A search among crystals of space group P2_1/m that contain selenium for a given band gap

The task is to find, among 8 crystals of space group P2_1/m that contain selenium, a crystal with a band gap of 0.549 eV, within 0.100 eV. Candidates are calculated one at a time with r2SCAN+rVV10 in the unnamed plane-wave code.

Previously calculated values of mean nearest-neighbour distance are as follows.

| candidate | mean nearest-neighbour distance (Å) |
|---|---|
| GePbSe2 | 2.784 |
| SrSeO3 | 1.882 |
| HfSe3 | 2.533 |
| GeSnSe2 | 2.617 |
| Ge2SeS | 2.460 |
| Sn3Se3S | 2.659 |
| ZrSe3 | 2.541 |
| PbSeO3 | 1.861 |

Earlier results for crystals of space group P2_1/m that contain selenium show that a larger mean nearest-neighbour distance mostly comes with a smaller band gap. This trend guides the choice of candidates.

For SrSeO3, the first candidate, the band gap comes out as 4.171 eV. Too high. Moving to a larger mean nearest-neighbour distance, the next candidate is Sn3Se3S (2.659 Å), with a result of 0.000 eV. A straight line through the last two results puts the target at a mean nearest-neighbour distance of about 2.557 Å. Of the remaining candidates, ZrSe3 comes nearest (2.541 Å) and gives 0.612 eV. The search ends here, since this crystal meets the target within the tolerance.